Among 12 films with (11-20) faces that contain phosphorus, one is sought whose electron affinity is 3.85 eV within 0.04 eV. Calculations with PBEsol in Quantum ESPRESSO are run on one candidate after another. Earlier calculations give the band gap for each candidate:

<table>
<tr><th>candidate</th><th>crystal structure</th><th>film</th><th>band gap (eV)</th></tr>
<tr><td>Ga3SbAsP(11-20)</td><td>P3m1</td><td>6.1 Å</td><td>0.16</td></tr>
<tr><td>GaInP2(11-20)</td><td>P3m1</td><td>6.0 Å</td><td>1.04</td></tr>
<tr><td>AlGaInP3(11-20)</td><td>P3m1</td><td>7.9 Å</td><td>1.27</td></tr>
<tr><td>AlInAsP(11-20)</td><td>R3m</td><td>8.1 Å</td><td>1.24</td></tr>
<tr><td>Al3Ga2AsP4(11-20)</td><td>R3m</td><td>5.8 Å</td><td>0.35</td></tr>
<tr><td>AlGa2SbP2(11-20)</td><td>P3m1</td><td>4.0 Å</td><td>1.68</td></tr>
<tr><td>B2PN(11-20)</td><td>P3m1</td><td>8.6 Å</td><td>0.75</td></tr>
<tr><td>Ga2SbP(11-20)</td><td>P3m1</td><td>4.1 Å</td><td>1.50</td></tr>
<tr><td>Al4SbAs2P(11-20)</td><td>R3m</td><td>10.2 Å</td><td>0.39</td></tr>
<tr><td>GaIn4Sb2P3(11-20)</td><td>R3m</td><td>6.4 Å</td><td>0.37</td></tr>
<tr><td>Al2GaInP4(11-20)</td><td>P3m1</td><td>7.8 Å</td><td>1.78</td></tr>
<tr><td>GaBP2(11-20)</td><td>P3m1</td><td>7.0 Å</td><td>0.89</td></tr>
</table>

Among films with (11-20) faces that contain phosphorus, a larger band gap has mostly gone with a smaller electron affinity in earlier results. That guides the choice here.

We start with GaIn4Sb2P3(11-20) and get 4.62 eV.

That is too high, so next is a crystal with a larger band gap. This is AlInAsP(11-20), at 1.24 eV, and it gives 4.09 eV.

Drawing a straight line through the last two results, the target should lie near a band gap of 1.63 eV. The closest remaining candidate is AlGa2SbP2(11-20) (1.68 eV), which gave 3.73 eV.

By a linear estimate, the target needs a band gap of about 1.53 eV. Among the remaining crystals, Ga2SbP(11-20) is closest at 1.50 eV. Its result is 3.87 eV.

This is the one. No further candidates are needed.